Finding the biaxial strain in its plane at which Zr3Hf2S10 (single layer) reaches a wanted band gap

Using the unnamed code with r2SCAN, we search for the biaxial strain in its plane at which the band gap of Zr3Hf2S10 (single layer) equals 1.286 eV, allowing 0.030 eV. Runs can be performed at -2.4, -1.2, 0, +1.2 and +2.4 %, but not at any intermediate setting.

The first calculation, at 0 %, yields 1.575 eV. This is too high, and one run does not show which way to go, so we try +1.2 %, which gives 1.711 eV.

A linear estimate from the last two results points to about −2.5 %, so we run at −2.4 % and obtain 1.278 eV. That result meets the target of 1.286 eV within the tolerance, and we stop after three runs.